Tuning the density of FeNi3 (Cu3Au type) by pressure

The density of FeNi3 (Cu3Au type) should reach 9.08 g/cm³ within 0.01 g/cm³. The pressure is varied to find the point. Method: r2SCAN, program: VASP. The choice is limited to 0, 2.5, 5 and 7.5 GPa. Runs at other settings are not possible.

The first run is at 0 GPa. It gives 8.88 g/cm³. The value so far is too low. It is known that pressure raises the density. So the next setting is 5 GPa. It gives 9.08 g/cm³. This is within the tolerance. The search ends here.